Using UPET 0.3.1 with PET-OMAD-S, 12 crystals of space group Amm2 are screened one at a time for a mean nearest-neighbour distance of 2.783 Å, within 0.030 Å. Each candidate's mean atomic mass is available beforehand, as listed here.

| candidate | mean atomic mass (u) |
|---|---|
| HfTi3Si8 | 45.6 |
| CsPbBr3 | 116.0 |
| CaZn3Se4 | 69.0 |
| Ga2In3BN6 | 48.2 |
| GeSnSbCl | 87.1 |
| NaLiCl2 | 25.2 |
| Ta3VSe10 | 98.8 |
| W2SiGe3 | 102.3 |
| Al2GaInP4 | 45.3 |
| Be7HgTe2Se6 | 62.0 |
| Si7C | 26.1 |
| CaHfPt2 | 152.2 |

As earlier results for crystals of space group Amm2 show, a higher mean atomic mass usually means a larger mean nearest-neighbour distance. Candidates are chosen with this in mind.

Run 1: Al2GaInP4, with 2.383 Å. Since the result falls short, Ta3VSe10 is chosen for its higher mean atomic mass of 98.8 u. Result: 2.360 Å. The result for Ta3VSe10 moved away from the target, against the rule of thumb, so mean atomic mass is not all that counts. The search continues. Next, CaHfPt2, picked for its higher mean atomic mass of 152.2 u because the last value was too low. It returns 2.775 Å. That matches the target of 2.783 Å, and the search ends after three runs.